Runs with PBE in GPAW are used to locate the share of Si replaced by Ge at which the volume per atom of Si5C3 (P-43m) equals 14.367 Å³, within 0.100 Å³. Available settings for the runs: 0, 40, 60, 80 and 100 %. No other values can be run.

First run at 40 %: 13.630 Å³. Result too low, direction unknown from one point. Run at 60 % gives 14.102 Å³. From a linear estimate through the last two points, the target lies at about 71 %. The nearest setting available is 80 %, which gives 14.597 Å³. Search ended without a match. The results for 60 % and 80 %, which are neighbouring settings, lie on either side of 14.367 Å³, both outside tolerance. 80 % is closest at 14.597 Å³. Interpolated setting for the target: about 71 %.